The formation energy of crystals of space group P4/mmm and the search for a target value

Task: find which of 10 crystals of space group P4/mmm has a formation energy of -1.0759 eV/atom within 0.0600 eV/atom, calculating the formation energy with PBE in the unnamed code for one candidate at a time.

The table gives the known mean atomic mass for every candidate.

```
candidate   mean atomic mass (u)
LaZnPt2                   148.61
ZrHfCd2O6                  59.05
CuScO2                     35.12
ZnCdO2                     52.45
NbRuPb2O6                  70.44
Rb2SnPbI6                 125.82
K2TaSbO6                   47.69
Ba2SrZr3O9                 52.00
NaCa2V3O10                 26.00
ScPb2SbO6                  67.71
```

For crystals of space group P4/mmm, earlier results link a higher mean atomic mass mostly to a higher formation energy. The next candidate is picked accordingly.

CuScO2 comes first and yields -1.7771 eV/atom.

Below the target, so a higher mean atomic mass is needed: NbRuPb2O6, at 70.44 u, gives -1.5351 eV/atom.

Linear estimate from the last two results: mean atomic mass about 137.46 u. Closest remaining: LaZnPt2 at 148.61 u, result -0.7034 eV/atom.

By a straight line through the last two results, the target lies at a mean atomic mass of about 113.60 u, so Rb2SnPbI6 (125.82 u) is next: -1.0341 eV/atom.

This is the crystal sought. The search took four runs.